Objective: a minimum direct gap of 3.922 eV ± 0.020 eV for Na2La2Si3O10 (I4/mmm), reached by adjusting the biaxial strain in the (001) plane. Method: r2SCAN, run in the unnamed code. The search is confined to -2.4, -1.6, -0.8 and 0 %, since runs are possible at these settings only.

A first run at -0.8 % gives a value of 4.207 eV. The value exceeds the target. To establish which way to go, a run at -2.4 % follows. It gives 3.933 eV. That meets the target of 3.922 eV within the set tolerance, so no further runs are needed.